In this part I wanted to find out at which share of In replaced by Ga the volume per atom of InN (zinc blende) reaches 16.089 Å³, within 0.200 Å³. To answer this I ran calculations with SevenNet-l3i5 in SevenNet 0.13.0. Only 0, 25, 50, 75 and 100 % could be used as settings in my runs.

For a starting point I chose 75 %. This gave 12.768 Å³.
With the value too low and only one point so far, I needed a second run to see the trend. At 50 % I got 13.822 Å³.
That step was in the right direction, though not large enough, so I kept going to 25 %. There I got 14.933 Å³.
The value was getting closer but had not reached the target yet. I therefore tried 0 %, a bit further on, which gave 16.185 Å³.
Because this result is within the tolerance of the target, I did not need any further runs.